### Search over pressure for a target mean nearest-neighbour distance of WPb3O6 (Fm-3m)

Using GPAW with PBEsol, we change the pressure for WPb3O6 (Fm-3m) until its mean nearest-neighbour distance lies within 0.0010 Å of 2.1689 Å. You can run the calculation at 0, 1.5, 3 and 6 GPa, but at no other setting.

Starting point: 1.5 GPa, giving 2.1751 Å. The current result is too high. Because pressure usually brings the atoms closer together, the step goes to 6 GPa. It gives 2.1571 Å.

A straight line through the last two runs reaches the target near 3.1 GPa. The nearest available setting is 3 GPa, which gives 2.1688 Å. That meets the target 2.1689 Å within the tolerance. Search complete after three runs.